## Search among crystals of space group P-3m1 for a specified elastic constant C13

For 11 crystals of space group P-3m1, the elastic constant C13 is computed one by one with MACE-MPA-0 using MACE, until a value of 45 GPa within 5 GPa is found.

Earlier calculations have given the mean nearest-neighbour distance for every candidate. These values are collected below.

```
candidate	mean nearest-neighbour distance (Å)
NaLiSn4O6	2.25
Nb3CS2	2.40
ScAl2GaO6	1.92
Ca2Li2Mg2O5	2.17
LaGa2BiO6	2.03
ZrNb2CN2	2.25
Ti2NbAl3	2.68
GaIn2Sb3	2.97
Nb2SiN3	2.08
GdLuO3	2.27
Fe3Co4Ni2Si3	2.42
```

Among crystals of space group P-3m1, those with a larger mean nearest-neighbour distance have mostly been found to have a lower elastic constant C13. The choice is guided accordingly. The search is begun with Fe3Co4Ni2Si3, for which 124 GPa is obtained. The value exceeds the target. Next, Ti2NbAl3 is chosen for its larger mean nearest-neighbour distance (2.68 Å), and 43 GPa is obtained. The crystal looked for is thus identified, its result matching the target of 45 GPa.